For AlGa5P6 (P3m1), a uniaxial stress of 1.055 GPa is wanted, within 0.100 GPa. The strain along [1-100] under uniaxial stress that gives it is found from MACE-MPA-0 calculations in MACE. Runs are possible only at -1, -0.5, +0.5 and +1 %.

The search is started at +0.5 %. The result is 0.548 GPa. The present value is too low. The side to search is set by a known relation: more stretching needs more tensile stress. Accordingly +1 % is used. It yields 1.106 GPa. This is within the tolerance, and the search ends.